### Searching crystals that contain hydrogen for a target Fermi velocity

The target is a Fermi velocity of 4.8 ×10⁵ m/s, with a tolerance of 0.3 ×10⁵ m/s, among 13 crystals that contain hydrogen. Each candidate is calculated in turn with PBE in CP2K. From earlier calculations, the candidates have the following values of the volume per atom.

```
candidate  structure  volume per atom (Å³)
V2H             C2/m                   9.7
VH2         fluorite                   6.2
TiH2          I4/mmm                   7.1
TiH2        fluorite                   7.2
VH         rock salt                   7.7
ScH2        fluorite                   9.0
GaCdGeH         P3m1                  19.0
TaNiH           Amm2                  10.3
HfH2        fluorite                   8.7
ZrH2          I4/mmm                   9.1
SnH2        fluorite                  13.6
CdH2        fluorite                  11.3
NbH2        fluorite                   7.9
```

Earlier results for crystals that contain hydrogen show that those with a larger volume per atom mostly have a higher Fermi velocity. This guides the choice of candidates.

First in line is NbH2, with a Fermi velocity of 5.3 ×10⁵ m/s. With the result too high, TiH2 (fluorite) follows, having a smaller volume per atom of 7.2 Å³. It gives 1.9 ×10⁵ m/s. With the result too low, VH follows, having a larger volume per atom of 7.7 Å³. It gives 2.9 ×10⁵ m/s. After three runs, the search ends without a match. Judging from the computed results and the search rule, the volume per atom of the wanted crystal is expected to lie between 7.7 Å³ and 7.9 Å³. No remaining candidate has a volume per atom in that interval. The closest result was that of NbH2, with 5.3 ×10⁵ m/s.